Among 14 crystals that contain silicon, I looked for one with a band gap of 6.01 eV within 0.09 eV, calculating the band gap with MS2 in GPAW 26.7.0 for one candidate at a time. The mean nearest-neighbour distance of every candidate is known from earlier calculations and is given in the following table.

| candidate | structure | mean nearest-neighbour distance (Å) |
|---|---|---|
| SiGe7 | P-43m | 2.43 |
| CdSiAs2 | I-42d | 2.43 |
| SiGe5 | P3m1 | 2.43 |
| RuSi2 | fluorite | 2.45 |
| LiInSi | half-Heusler | 2.69 |
| SiC | zinc blende | 1.89 |
| TaPtSi | half-Heusler | 2.57 |
| SiGeSn2 | P-4m2 | 2.61 |
| TiVSi2 | Cmmm | 2.52 |
| Si2GeC | P-4m2 | 2.08 |
| TaNb2PdSi4 | Pm | 2.55 |
| SiO2 | P4_12_12 | 1.63 |
| Si5Ge3Sn4 | Cm | 2.47 |
| SiGe2SnO8 | P-1 | 1.85 |

For crystals that contain silicon, previous results indicate that the band gap is mostly smaller when the mean nearest-neighbour distance is larger. This guided my selection.

1. My first calculation was for SiGe2SnO8, giving 2.22 eV.
2. The value falls short of the target. I therefore chose a candidate with a smaller mean nearest-neighbour distance, namely SiO2 (1.63 Å), and obtained 6.04 eV.

This agrees with 6.01 eV within the tolerance, so no further candidates needed to be examined.